Finding the pressure that gives Ti2InC (P6_3/mmc) the wanted volume per atom

Let's find which pressure brings the volume per atom of Ti2InC (P6_3/mmc) to 14.5 Å³, within 0.1 Å³. The calculations use PW91 in VASP. The set of possible runs is limited to 0, 3, 6, 9 and 12 GPa.

The first run, at 3 GPa, gives 14.9 Å³. The current value is too high. It is known that pressure lowers the volume per atom. Following that, the next setting is 6 GPa, with a result of 14.6 Å³. This is close enough to the target of 14.5 Å³, and we can stop.